Using UPET with PET-MAD-S 1.6, a series of runs for Si4Ge3Sn3 (Cm) was made to locate the share of Sn replaced by Pb that gives a density of 5.6 g/cm³ to within 0.1 g/cm³. Only the settings 0, 33.3, 50, 83.3 and 100 % were accessible in the calculations.

Starting at 33.3 %, the calculation yields 5.0 g/cm³.

To see which way to move from a value that is too low, the setting is changed to 83.3 %, where the result is 5.6 g/cm³.

With this value inside the tolerance, the search is complete.